We used SIESTA with LDA to work out which number of layers gave MoS2 (P6_3/mmc) a minimum direct gap of 1.87 eV, allowing 0.01 eV either way. Only the settings 1, 2, 3 and 5 layers are admissible for the calculations.

Our first try was at 2 layers, which came out at 1.82 eV. The value so far was too low. One point could not tell us the direction, so a second run at 3 layers was needed, and it gave 1.80 eV. The last move took us away from the target, so next we tried 1 layer, on the other side. The result was 1.87 eV. So we had hit the target within the tolerance and stopped.